## Searching crystals that contain silver for a target refractive index

Our task is to find, among 10 crystals that contain silver, a crystal with a refractive index of 1.902, within 0.020. Each candidate is calculated in turn with r2SCAN, using the unnamed code. The starting point for these calculations was a set of structures already relaxed with PBEsol.

The following table summarises the band gap for all candidates, as obtained in earlier calculations.

| candidate | structure | band gap (eV) |
|---|---|---|
| NaAgCl2 | Pmmn | 2.820 |
| NaLiAg2Cl4 | Pmm2 | 2.643 |
| Li4AgBr2Cl3 | Immm | 3.592 |
| NaAgCl2 | P4/mmm | 1.933 |
| LiAgCl2 | Pmmn | 2.793 |
| NaAgCl2 | Pmmm | 2.469 |
| Na2Li2AgBr2Cl3 | Imm2 | 3.625 |
| AgGaS2 | I-42d | 1.508 |
| Na4AgBr2Cl3 | Immm | 3.415 |
| AgCl | rock salt | 1.480 |

Earlier results for crystals that contain silver show that those with a larger band gap mostly have a lower refractive index, and this guides our choice among the candidates.

The first candidate is AgGaS2, and the calculation gives a refractive index of 2.538.

This is too high, so a crystal with a larger band gap is chosen next: Li4AgBr2Cl3, with a band gap of 3.592 eV. It gives 1.827.

A linear estimate from the last two results places the target near a band gap of 3.372 eV. Among those left, Na4AgBr2Cl3 comes closest with 3.415 eV, and the calculation gives 1.700.

The result for Na4AgBr2Cl3 moved away from the target, against the rule of thumb, so the band gap is evidently not all that counts. We nevertheless continue the search. As the last result is too low, we pick LiAgCl2, whose band gap of 2.793 eV is smaller, and find 1.912.

That falls within the tolerance, so the search ends here with this crystal after four runs.